The aim of this search is to find the pressure at which the volume per atom of Zn2InCuSe4 (I-42m) reaches 24.133 Å³, within 0.040 Å³. Each run is a PBE calculation in the unnamed code. Calculations are possible at 0, 0.5, 1, 1.5 and 2 GPa. Settings in between these values are not covered.

The search starts at 0 GPa, where the result is 24.471 Å³.

Because pressure lowers the volume per atom, and the value so far is too high, the workflow moves to 0.5 GPa. This run gives 24.254 Å³.

From the last two runs, a linear estimate puts the target at about 0.78 GPa. The run is made at 1 GPa, the nearest available setting, and gives 24.047 Å³.

Since 0.5 GPa and 1 GPa are neighbours among the available settings and their results bracket 24.133 Å³ without either being within the tolerance, no setting satisfies the search. The best available is 1 GPa, at 24.047 Å³. Linear interpolation gives about 0.79 GPa for the target.